There are 12 crystals of space group Pm that contain nitrogen to choose from. The target is a maximum zone-centre phonon frequency without LO shift of 697 cm⁻¹, with a tolerance of 10 cm⁻¹. The candidates are calculated one after another with PBE in the unnamed code. Earlier calculations provide the bulk modulus of all candidates. These values are listed below.

| candidate | bulk modulus (GPa) |
|---|---|
| GeSn5N8 | 83.08 |
| Si5GeN8 | 223.04 |
| HfSi4GeN8 | 192.57 |
| V3Bi3N8 | 43.95 |
| HfGe5N8 | 152.13 |
| Hf5GeN8 | 120.66 |
| Ge5SnN8 | 142.97 |
| ZnAl6SiN8 | 191.69 |
| AlGa2As2N | 79.88 |
| Si4GePbN8 | 154.57 |
| ScAlGa2N4 | 164.36 |
| Si4GeSnN8 | 192.21 |

We use a trend to guide the search. For crystals of space group Pm that contain nitrogen, earlier results link a higher bulk modulus to a higher maximum zone-centre phonon frequency without LO shift in most cases.

I started with HfGe5N8. The calculation gives 917 cm⁻¹.

This result is too high. So the next candidate should have a lower bulk modulus. I chose AlGa2As2N, with a bulk modulus of 79.88 GPa. It gives 527 cm⁻¹.

I drew a straight line through the last two results. It meets the target at a bulk modulus of roughly 111.37 GPa. Hf5GeN8 is nearest to this, with 120.66 GPa, and gives 852 cm⁻¹.

The last two results define a straight line. On this line, the target lies at a bulk modulus of about 101.21 GPa. The next candidate is GeSn5N8, with 83.08 GPa. It gives 779 cm⁻¹.

After four runs, no matching crystal was found. The search rule and the earlier results set the expected bulk modulus between 79.88 GPa and 83.08 GPa. However, no untried candidate has a bulk modulus in this interval. The nearest result belongs to GeSn5N8, with a value of 779 cm⁻¹.